### Search among crystals that contain antimony for a set elastic constant C11

Search among 8 crystals that contain antimony for an elastic constant C11 of 83.63 GPa, tolerance 1.00 GPa. Method: PET-MAD-S 1.6 in UPET 0.3.1, one candidate per run. The candidates and their mean nearest-neighbour distance, as found in earlier calculations, are as follows.

| candidate | mean nearest-neighbour distance (Å) |
|---|---|
| Al2InSb3 (P3m1) | 2.69 |
| CaGa2Sb2 (R-3m) | 2.71 |
| AlGa2Sb3 (P3m1) | 2.66 |
| AlB4Sb5 (R3m) | 2.31 |
| GaIn3Sb4 (P-43m) | 2.74 |
| Al3SbAs2 (P3m1) | 2.50 |
| In4Sb2AsP (R3m) | 2.66 |
| Al2GaSbAs2 (P3m1) | 2.49 |

For crystals that contain antimony, earlier results show a trend: those with a larger mean nearest-neighbour distance mostly have a lower elastic constant C11. The search uses this.

Start: Al3SbAs2, with an elastic constant C11 of 110.57 GPa.

Above target. Next candidate: AlGa2Sb3, whose mean nearest-neighbour distance is larger at 2.66 Å. Result: 91.60 GPa.

The last two results, on a straight line, point to a mean nearest-neighbour distance of about 2.73 Å. GaIn3Sb4 (2.74 Å) is nearest and gives 62.58 GPa.

By a straight line through the last two results, the target lies near 2.68 Å in mean nearest-neighbour distance. Al2InSb3 is closest at 2.69 Å. It gives 84.12 GPa.

The target was 83.63 GPa. This crystal meets it, so the search stops.